# Search for a target longitudinal speed of sound among crystals of three elements

The aim is a crystal among 12 crystals of three elements whose longitudinal speed of sound is 6.28 km/s, within 0.10 km/s. The longitudinal speed of sound is obtained with HSE06 in the unnamed plane-wave code for one candidate after another.

Earlier calculations provide the volume per atom of all candidates. They are listed here.

```
candidate,structure,volume per atom (Å³)
VCrNi8,P4/m,10.6
NbWMo2,F-43m,16.0
TaMoSi,P-62m,15.1
GaIrO4,I4_1md,10.2
Ta6CN2,P-31m,13.4
VW2N3,R32,9.5
NbMoSi4,P4/mmm,13.9
TiTaW2,Heusler,16.3
AlGa2Co2,P-3m1,13.2
TaW2N3,R32,10.2
Cd5PbS6,C2/m,21.3
AlRu3W2,P4/mmm,14.1
```

For crystals of three elements, earlier results link the volume per atom to the longitudinal speed of sound: where the volume per atom is larger, the longitudinal speed of sound is mostly lower. The choice of candidates follows this.

The first candidate is AlRu3W2, with a longitudinal speed of sound of 5.79 km/s. With the value too low, the next candidate is AlGa2Co2, with a smaller volume per atom (13.2 Å³). It yields 5.98 km/s. Linear estimation places the target at a volume per atom near 11.8 Å³. Among the candidates left, VCrNi8 lies nearest, at 10.6 Å³, and its result is 6.25 km/s. The crystal matches the target of 6.28 km/s. The search ends after three runs.